The task is to find the biaxial strain in the (100) plane that brings the band gap of GaInCuAgSe4 (I-4) to 1.066 eV, within 0.004 eV. Each run uses HSE06 in VASP. Only the settings 0, +1, +2 and +3 % are available for this search.

The initial setting is +3 %, and the result is 0.973 eV. The opening run takes the outermost setting and falls short of the target. No setting lies further out, so the next candidate is +2 %. It gives 1.042 eV.

Continuing the same way, the search tries +1 %, which yields 1.058 eV. The last step moved the right way but not far enough, so the next run goes further, to 0 %. It gives 1.069 eV. This meets the target of 1.066 eV within the tolerance, so no further run follows.